## Screening crystals of space group P6_3/mmc that contain oxygen by density

This section searches 9 crystals of space group P6_3/mmc that contain oxygen for a density of 6.518 g/cm³ within 0.200 g/cm³. Each candidate is calculated in turn with PET-MAD-S 1.6 in UPET.

The mean atomic mass of each candidate is already known and appears in the following table.

| candidate | mean atomic mass (u) |
|---|---|
| AuPbO2 | 109.04 |
| NaGaO2 | 31.18 |
| ZnO | 40.69 |
| TiO2 | 26.62 |
| GaHgO2 | 75.58 |
| AlCuO2 | 30.63 |
| InCuO2 | 52.59 |
| RbScO2 | 40.61 |
| ScInO3 | 41.55 |

Among crystals of space group P6_3/mmc that contain oxygen, a higher mean atomic mass mostly goes with a higher density, according to earlier results. The search uses this to pick the next candidate.

We calculate ZnO first and obtain 5.995 g/cm³. The result is too low. A higher mean atomic mass points to ScInO3, with 41.55 u, and the calculation gives 5.401 g/cm³. With ScInO3, the search moves away from the target instead of toward it, so the mean atomic mass is not the only factor. We continue with InCuO2, whose mean atomic mass is higher at 52.59 u, because the last result is too low. This yields 6.400 g/cm³. The result for InCuO2, 6.400 g/cm³, satisfies the target of 6.518 g/cm³, so the search stops after three runs.